# Finding the biaxial strain in the (0001) plane at which Mg3Zn2O5 (R-3m) has a given volume per atom

Exercise: at which biaxial strain in the (0001) plane does the volume per atom of Mg3Zn2O5 (R-3m) reach 9.142 Å³, within 0.030 Å³? We answer this with calculations using rigid-ion Morse in LAMMPS 22 Jul 2025. Calculations are available only at -4.5, -3, -1.5 and 0 %.

At 0 %, the first calculation gives 9.334 Å³. The value so far is too high. We know that stretching a crystal usually gives it more volume. So the next setting is -1.5 %, on the side this points to. It gives 9.141 Å³. This is within the tolerance, so the search ends. Between the runs, interpolation puts the exact value of 9.142 Å³ at about -1.49 %.